Adjustment of the volume per atom of BaCu2S2 (I4/mmm) by variation of the strain along [100] under uniaxial stress

Sought is the strain along [100] under uniaxial stress at which BaCu2S2 (I4/mmm) has a volume per atom of 18.20 Å³ (within 0.02 Å³). Calculations with PBEsol in VASP are used for this. Runs can be performed at the following settings only: -2, -1, 0, +1 and +2 %.

A first run at 0 % gives 18.29 Å³. It is known that stretching a crystal usually gives it more volume. With the current value too high, the search was therefore moved to -2 %, which gave 18.10 Å³.

From a straight line through the last two results, the target is expected near -0.9 %. The run is made at -1 % and gives 18.20 Å³. The result lies close enough to the target, and no further runs are needed. In total, three runs were made.